The task is to identify, from 9 crystals with the zinc-blende structure, a crystal whose refractive index equals 2.51 within 0.04. I proceed candidate by candidate, calculating the refractive index with r2SCAN in the unnamed plane-wave code. Earlier calculations provide the band gap of every candidate, and I collect them here.

```
candidate	band gap (eV)
AgCl	1.647
BAs	1.375
AlSb	1.510
ZnSe	1.868
AgI	1.819
MgSe	3.334
MgTe	3.106
BP	1.412
AgBr	1.534
```

My choice is guided by earlier results for crystals with the zinc-blende structure, in which those with a larger band gap mostly show a lower refractive index.

The first candidate is MgSe, with a refractive index of 2.06.

The result is below the target. Moving to a smaller band gap, I took MgTe, at 3.106 eV, which gives 2.23.

This is too low, so I turned to a crystal with a smaller band gap: ZnSe, whose band gap is 1.868 eV. It gives 2.53.

With this, I have found the crystal sought. The search took three runs.